Which of the crystals of two elements meets a target elastic constant C13?

Which of 11 crystals of two elements has an elastic constant C13 of 32.0 GPa, within 0.8 GPa? To answer this, the elastic constant C13 is calculated candidate by candidate at the PBE+D3 level using CP2K.

Earlier calculations provide the volume per atom for every candidate, as summarised in the following table.

```
candidate  structure  volume per atom (Å³)
Sb2Se3          R-3m                 27.34
P2Se3           R-3m                 21.14
RbC8          P6/mmm                 13.70
Ba2S3         I4_1md                 29.48
BaSb2         P6/mmm                 36.14
BaLi2         P6/mmm                 37.79
BP              R-3m                 11.62
InP             R-3m                 26.27
SiC         wurtzite                 10.38
Bi2Se3          R-3m                 29.09
HgTe        wurtzite                 35.77
```

For crystals of two elements, earlier data suggest that the elastic constant C13 is mostly lower where the volume per atom is larger, which is used to direct the search.

We begin with SiC, for which the elastic constant C13 is 47.4 GPa. Since the result lies above the target, the next candidate should have a larger volume per atom. The choice is P2Se3 (21.14 Å³), giving 17.8 GPa. A linear estimate based on the two latest results gives a volume per atom of about 15.98 Å³. The closest remaining crystal, RbC8 (13.70 Å³), yields 13.3 GPa. Contrary to expectation, RbC8 takes the result further from the target. The volume per atom is thus not all that matters, and the search proceeds. With the value too low, a smaller volume per atom is sought, and BP (11.62 Å³) is selected. It returns 31.6 GPa. This crystal therefore meets the criterion of 32.0 GPa, and the search concludes after four runs.